The task is to find, among 13 crystals that contain tungsten, a crystal whose minimum direct gap is 1.294 eV within 0.100 eV. Each candidate is calculated in turn with HSE06, using VASP. The structures used here come from an earlier relaxation with r2SCAN+rVV10. Each candidate comes with its mean atomic mass, which is already known:

| candidate | mean atomic mass (u) |
|---|---|
| WMo3Te6S2 (Imm2) | 108.5 |
| W2TeSe3 (P3m1) | 122.0 |
| WS2 (R3m) | 82.7 |
| WS2 (P6_3/mmc) | 82.7 |
| W2Te2SeS (P3m1) | 122.3 |
| WMoO6 (Pm) | 47.0 |
| WMo2Te4Se2 (P3m1) | 116.0 |
| W4Te7Se (P3m1) | 142.3 |
| WTe2 (P6_3/mmc) | 146.3 |
| ZnWO4 (I4_1/a) | 52.2 |
| WMoTeSe3 (P-3m1) | 107.4 |
| WMo3O12 (Amm2) | 41.5 |
| W2TeS3 (P3m1) | 98.6 |

The choice of candidate rests on a trend from earlier results for crystals that contain tungsten. Those with a higher mean atomic mass mostly show a smaller minimum direct gap.

We start with WMo3Te6S2 and obtain 0.889 eV.

The value falls short of the target. A crystal with a lower mean atomic mass is next, W2TeS3 with 98.6 u, and it gives 1.318 eV.

That meets the tolerance. The search ends here after two runs.